For InP (zinc blende), I searched for the biaxial strain in the (001) plane that sets its density to 4.62 g/cm³, within 0.01 g/cm³, using PET-OMat-S in UPET. I could only run the calculations at -1, 0, +1 and +2 %, so the answer has to come from those settings.

My first run, at +2 %, gives 4.50 g/cm³. So far the value was too low. It is well established that stretching a crystal usually lowers its density, so the next setting to try was +1 %, and it gave 4.54 g/cm³. Fitting a straight line to the last two runs points to about -1.0 %. The nearest setting, -1 %, gives 4.62 g/cm³. This falls within the tolerance, and I stopped there.